The aim is to find the strain along [0001] under uniaxial stress at which the density of Al2GaN3 (P3m1) reaches 4.20 g/cm³, within 0.01 g/cm³, using PBEsol calculations in VASP. Runs are possible only at the following settings: 0, +1, +2 and +3 %.

At 0 %, the first result is 4.26 g/cm³. At present the value is too high. Physics tells us that stretching a crystal usually lowers its density, so +1 % comes next. Its result is 4.23 g/cm³. A straight line through the last two runs reaches the target at about +2.0 %. The nearest available setting is +2 %, which gives 4.20 g/cm³. Here the result falls within the tolerance around the target 4.20 g/cm³, and the search ends.